## Which of the crystals of space group Pm-3m has the wanted longitudinal speed of sound?

We search 11 crystals of space group Pm-3m for a longitudinal speed of sound of 4.6 km/s, within 0.2 km/s, calculating one candidate at a time with PBEsol in VASP. The table lists the mean nearest-neighbour distance of every candidate, taken from earlier calculations.

```
candidate,mean nearest-neighbour distance (Å)
HfTi3C4,2.1937
Ag4Br3Cl,2.8105
CsRb3F4,2.8571
Cs4ClF3,3.1502
CsLi3Br4,3.1436
Ti3CoSi8,2.3203
K3LiI4,3.4112
Y4BiAs3,2.9418
CaMg3Se4,2.7883
ZrV3N4,2.1149
Hf3TiC4,2.2707
```

Earlier results on crystals of space group Pm-3m point to a trend: where the mean nearest-neighbour distance is larger, the longitudinal speed of sound is mostly lower. This trend guides the choice. We begin the search with CaMg3Se4 and obtain 5.3 km/s. Since the value lies above the target, we move to a larger mean nearest-neighbour distance and take Y4BiAs3, at 2.9418 Å. It yields 4.7 km/s. With this crystal the search is complete after two runs, since it is the one we are looking for.